In this protocol the share of Pb replaced by Sn is varied until the mean nearest-neighbour distance of PbSe (rock salt), calculated with PBEsol in Quantum ESPRESSO, matches 3.0334 Å within 0.0040 Å. Within the present set of calculations, the setting can take only the values 0, 25, 50, 75 and 100 %, and values in between are not accessible.

A first calculation at 75 % gives a value of 2.9898 Å. Since the value is too low and a single point cannot indicate which way to proceed, a second run at 50 % follows. It gives 3.0112 Å. Fitting a straight line to the last two results suggests a setting of about 24 %. The run at 25 %, which is closest to this estimate, gives 3.0321 Å. With this value inside the tolerance, the search is complete after three runs.

For reference, all runs are summarized below in the order in which they were made.

\begin{tabular}{lr}
\hline
share replaced (\%) & mean nearest-neighbour distance (Å) \\
\hline
75 & 2.9898 \\
50 & 3.0112 \\
25 & 3.0321 \\
\hline
\end{tabular}